The mean nearest-neighbour distance of ZnSiN2 (P3m1) is to be brought to 1.7863 Å, within 0.0007 Å, by choice of the biaxial strain in the (10-10) plane. Runs at several settings are calculated with PBEsol in VASP. Only the settings -1, 0, +1 and +2 % can be used for the runs.

A first run at 0 % gives 1.7806 Å.

It is known that stretching a crystal usually moves its atoms apart. With the current value too low, the search was therefore moved to +2 %, which gave 1.7863 Å.

The result lies close enough to the target, and no further runs are needed. In total, two runs were made.